Longitudinal speed of sound of crystals that contain nitrogen: search for a set value

Question: which of the 14 crystals that contain nitrogen has a longitudinal speed of sound of 7.8 km/s, within 0.1 km/s? The longitudinal speed of sound is calculated with PBE in the unnamed plane-wave code, one candidate at a time.

Earlier calculations give the following values of volume per atom for the candidates.

| candidate | volume per atom (Å³) |
|---|---|
| Cr3InN4 (Pm-3m) | 10.26 |
| Hf3Pb3N8 (Imm2) | 14.75 |
| ZrN (NiAs type) | 12.12 |
| YAlIn2N4 (Cmmm) | 12.29 |
| GaAlN2 (P3m1) | 11.20 |
| Ti2N2O (I4/mmm) | 14.29 |
| TiPN3 (Amm2) | 13.01 |
| Sc3BN4 (I4/mmm) | 10.64 |
| GaIn3N4 (P-43m) | 14.90 |
| GaInN2 (P-4m2) | 13.80 |
| Fe4N (Pm-3m) | 10.86 |
| TiNb3N4 (Imm2) | 10.66 |
| SiGe5N8 (I-4) | 11.30 |
| AlIn5N6 (P31m) | 15.00 |

In earlier results for crystals that contain nitrogen, the longitudinal speed of sound is mostly lower where the volume per atom is larger. This is used to select among the candidates.

1. First candidate: GaIn3N4, with a longitudinal speed of sound of 5.7 km/s.
2. Since the last result is too low, the next candidate has a smaller volume per atom: YAlIn2N4, at 12.29 Å³, giving 6.5 km/s.
3. The result falls short of the target. Next: TiNb3N4, whose volume per atom is smaller (10.66 Å³). Result: 8.6 km/s.
4. Estimate (straight line, last two results): volume per atom of 11.28 Å³. Remaining candidate closest to it: SiGe5N8, 11.30 Å³. Result: 8.0 km/s.
5. Too high, so a crystal with a larger volume per atom is next: ZrN, with volume per atom 12.12 Å³. It gives 7.8 km/s.

7.8 km/s for ZrN is within the tolerance. Search finished after five runs.